# WMoSi4 (C2/m): finding the thickness of a film with (100) faces that gives the wanted density of states near the Fermi level

At what thickness of a film with (100) faces does the density of states near the Fermi level of WMoSi4 (C2/m) reach 1.143 states/eV per atom, within 0.040 states/eV per atom? We answer this with PBEsol calculations in Quantum ESPRESSO 7.5. Only a fixed set of settings can be run: 3.9, 7.8, 11.7 and 15.7 Å.

The first try is at 7.8 Å, and it gives 0.557 states/eV per atom. This is below the target. One point alone shows no direction, so we add a run at 11.7 Å. It gives 0.417 states/eV per atom.

The last change went the wrong way. So we switch sides and run at 3.9 Å. The result is 1.126 states/eV per atom. This is close enough to the target of 1.143 states/eV per atom, and we stop after three runs.